Finding the biaxial strain in the (0001) plane that gives LiGaPdF6 (P-31c) the right density

Calculations with PET-OMat-S in UPET 0.3.1 are used to track down the biaxial strain in the (0001) plane at which the density of LiGaPdF6 (P-31c) comes to 4.520 g/cm³, allowing a margin of 0.006 g/cm³. Because runs can only be performed at -1, 0, +1 and +2 %, the question comes down to choosing among these settings.

Starting at +1 %, the calculation returns 4.556 g/cm³.

So far the result is too high. Physics offers a guide here: stretching a crystal usually lowers its density. Following that hint, the next run uses +2 % and yields 4.518 g/cm³.

This result is close enough to the target of 4.520 g/cm³, and the search stops.

Interpolation suggests that precisely 4.520 g/cm³ corresponds to a setting of about +1.95 %.